**A target Debye temperature among crystals with the cubic perovskite structure**

Calculations with r2SCAN+rVV10 in VASP 6.6.1 are made, candidate by candidate, to find which of 11 crystals with the cubic perovskite structure reaches a Debye temperature of 370 K within 20 K.

Each candidate is listed below with its known mean atomic mass.

```
candidate,mean atomic mass (u)
KTaS3,63.25
KTaO3,53.61
CsCdCl3,70.33
KCoF3,31.01
KMgF3,24.08
SrMnO3,38.11
KTaSe3,91.39
BaZrO3,55.31
RbNbO3,45.27
KNiF3,30.96
RbCdCl3,60.85
```

For crystals with the cubic perovskite structure, earlier results indicate that the Debye temperature is mostly lower where the mean atomic mass is higher. Candidates are chosen accordingly.

For KTaSe3, the first candidate, a Debye temperature of 282 K is obtained.

A lower mean atomic mass is sought because the last value is too low. The candidate CsCdCl3 (70.33 u) is taken and gives 231 K.

Contrary to the rule of thumb, the value for CsCdCl3 lies further from the target. The mean atomic mass is therefore not the only factor, and the search goes on. With the result too low, KTaO3 is calculated next, as its mean atomic mass of 53.61 u is lower. The value obtained is 624 K.

A straight line through the last two results puts the target at a mean atomic mass of about 64.42 u. Of the remaining candidates, KTaS3 comes nearest (63.25 u) and gives 382 K.

This result is close enough to 370 K, and the crystal is taken as the one sought. In total, four runs were made.